# The minimum direct gap of crystals of space group R3m that contain oxygen: a screening

The task: among 10 crystals of space group R3m that contain oxygen, find a crystal with a minimum direct gap of 2.918 eV, within 0.100 eV. The unnamed code with HSE06 calculates one candidate after another. A relaxation with PBEsol precedes these calculations and supplies the structures. Each candidate comes with a known mean atomic mass, as listed below:

| candidate | mean atomic mass (u) |
|---|---|
| Si3SnO8 | 27.58 |
| Al2O3 | 20.39 |
| LaYO2F2 | 49.63 |
| Mg5Zn3O8 | 27.85 |
| ScInCdO4 | 48.03 |
| MgGaInO4 | 38.98 |
| ZrSnO3 | 51.59 |
| InGaZnO4 | 44.85 |
| MgAlInO4 | 32.87 |
| ZnCdO2 | 52.45 |

Earlier results for crystals of space group R3m that contain oxygen show that those with a higher mean atomic mass mostly have a smaller minimum direct gap, and this guides the choice of the next candidate.

The first candidate, MgAlInO4, gives 4.500 eV.

A higher mean atomic mass should bring the value down, so we try InGaZnO4 (44.85 u) and find 2.971 eV.

The crystal thus fulfils the condition, and the search ends after two runs.